Calculations with PW91 in VASP are used to search 11 crystals of space group I4/mmm for a density of states near the Fermi level of 0.821 states/eV per atom, within 0.010 states/eV per atom. One candidate is calculated at a time. All crystal structures had been relaxed with PBE before the present calculations were made. The mean atomic masses of the candidates are known beforehand and are tabulated below.

| candidate | mean atomic mass (u) |
|---|---|
| In4Ag | 113.4 |
| In4Cu | 104.6 |
| In4Au | 131.2 |
| CaNi2As2 | 61.5 |
| Fe2Ni | 56.8 |
| CrHg2O4 | 73.9 |
| In | 114.8 |
| Ba2CuI2Cl4 | 81.5 |
| In4Ni | 103.6 |
| Ba2RuO4 | 62.8 |
| Pt2Si | 139.4 |

For crystals of space group I4/mmm, earlier results indicate that the density of states near the Fermi level is mostly lower where the mean atomic mass is higher. This trend is used to select the next candidate.

The first candidate is In, whose density of states near the Fermi level comes out as 0.453 states/eV per atom. The result lies below the target, so Fe2Ni is taken next because of its lower mean atomic mass of 56.8 u. It gives 0.824 states/eV per atom. The crystal sought has thus been found after two runs.